# Search over biaxial strain in the (0001) plane for a chosen mean nearest-neighbour distance in WMoSe3S (P3m1)

This section records a search for the biaxial strain in the (0001) plane that brings the mean nearest-neighbour distance of WMoSe3S (P3m1) to 2.4836 Å, with a tolerance of 0.0010 Å. All runs use CHGNet 0.3.0+D3(BJ) in the chgnet package. Calculations are available only at the following settings: -2, -1, 0, +1 and +2 %.

Starting at -1 %, the result is 2.4892 Å. As the result to date is too high, and because stretching a crystal usually moves its atoms apart, the search moves to -2 %. This gives 2.4832 Å. The result agrees with the target of 2.4836 Å within the tolerance, so the search stops here. By interpolation, the value would be exactly 2.4836 Å at about -1.93 %.